For TlS (I4/mcm), which pressure gives a lattice parameter a of 7.3223 Å within 0.0300 Å? Calculations with PET-OMat-S in UPET decide. Restriction: the setting is limited to 0, 2, 4 and 8 GPa.

First run, at 0 GPa: 7.9677 Å. The value so far is too high. Since pressure usually shortens the lattice parameters, the next setting is 2 GPa, on the side this indicates. It gives 7.7362 Å. The last two runs, joined by a straight line, put the target near 5.6 GPa. Run at 4 GPa, the closest available: 7.5675 Å. A straight line through the last two runs reaches the target at about 6.9 GPa. The nearest available setting is 8 GPa, which gives 7.3336 Å. This is within the tolerance, and the search ends.

Summary of runs in the sequence carried out:

| pressure (GPa) | a (Å) |
|---|---|
| 0 | 7.9677 |
| 2 | 7.7362 |
| 4 | 7.5675 |
| 8 | 7.3336 |